### Screening crystals that contain nitrogen for a target density

The target is a density of 6.7 g/cm³, within 0.2 g/cm³, among 12 crystals that contain nitrogen. The density is obtained for one candidate at a time from MACE-MPA-0+D3(BJ) calculations in MACE.

The following table gives the mean atomic mass of every candidate, which is known in advance.

```
candidate     structure  mean atomic mass (u)
LiH2N          P4_2/ncm                   5.7
La4N2O3            Pnnm                  70.2
Y2InN3           P4/mmm                  55.8
GaBN2             P-4m2                  27.1
Si3Ge3N8            P-6                  29.6
Al2InSi3C3N3       P31m                  27.6
Al4GaN5            Imm2                  24.8
Si2GeN4          P2_1/m                  26.4
B6P5N              P31m                  19.5
H4CSN2           Pmc2_1                   9.5
ScAlN2             C2/m                  25.0
YSc2N3             Immm                  36.8
```

For crystals that contain nitrogen, earlier results indicate that the density is mostly higher where the mean atomic mass is higher. The choice of the next candidate follows this. The search begins with YSc2N3, which gives 4.9 g/cm³. With the value too low, Y2InN3 is chosen next for its higher mean atomic mass of 55.8 u. Its result is 6.6 g/cm³. This candidate meets the target of 6.7 g/cm³: Y2InN3 gives 6.6 g/cm³. The search required two runs.